Question: at which biaxial strain in the (0001) plane does the band gap of HfSe2 (CdI2 type) reach 0.195 eV, within 0.010 eV? Calculations with WC in Elk 10.4.9 answer it. A relaxation with PBE+D3(BJ) preceded these calculations. The calculations can be done at -1.5, 0, +0.75 and +1.5 % and at no other setting.

First run: 0 %, giving 0.166 eV. A second run is needed to find the direction, since the value is too low. At -1.5 % it gives 0.000 eV. Reverse the direction. The run at +0.75 % gives 0.197 eV. This lies within the tolerance. The search ends. For exactly 0.195 eV, interpolation gives about +0.702 %.